Candidates: 8 films that contain iodine. Target ionisation energy 3.4 eV ± 0.1 eV. One calculation per candidate, LDA, CP2K.

Known values of band gap from previous calculations, per candidate:

| candidate | crystal structure | film | band gap (eV) |
|---|---|---|---|
| TlI(001) | – | 8 Å, Tl at the surface | 2.9 |
| In2IBr(010) | Amm2 | 7.0 Å | 1.3 |
| CsICl2(11-20) | R-3m | 9.0 Å | 1.8 |
| KI(001) | – | 8 Å, K at the surface | 3.6 |
| Ca2IN(11-20) | R-3m | 5.6 Å | 0.6 |
| CsI(001) | – | 8 Å, Cs at the surface | 3.9 |
| RbI(001) | – | 8 Å, Rb at the surface | 3.6 |
| Hg2AsI(11-20) | R3m | 8.9 Å | 1.2 |

Earlier results for films that contain iodine show that a larger band gap mostly goes with a higher ionisation energy. This guides the choice of candidates here.

In2IBr(010) first. Result 5.2 eV. Above target. The next candidate, Ca2IN(11-20), has a smaller band gap of 0.6 eV and returns 3.4 eV. That meets the target of 3.4 eV, so this crystal is the one looked for. Stopped after two runs.